At which biaxial strain in the (001) plane does the volume per atom of BiSbTe2Se (Cm) reach 32.341 Å³, within 0.070 Å³? I answer this with PET-MAD-S 1.6+D3(BJ) calculations in UPET. You can choose among -2, -1, 0, +1 and +2 %, since these are the settings at which runs can be done.

Starting at +2 %, I obtain 32.540 Å³. The current result is too high. I use the fact that stretching a crystal usually gives it more volume to choose the side, and run 0 %. The result is 31.844 Å³. The linear estimate from the last two runs is about +1.4 %. I use +1 %, the nearest available setting, which gives 32.177 Å³. The target of 32.341 Å³ falls between the results of the neighbouring settings +1 % and +2 %, and neither lies within the tolerance. So I end without a match and note +1 % as the closest, with 32.177 Å³. Drawing a straight line between the two results, I estimate about +1.5 %.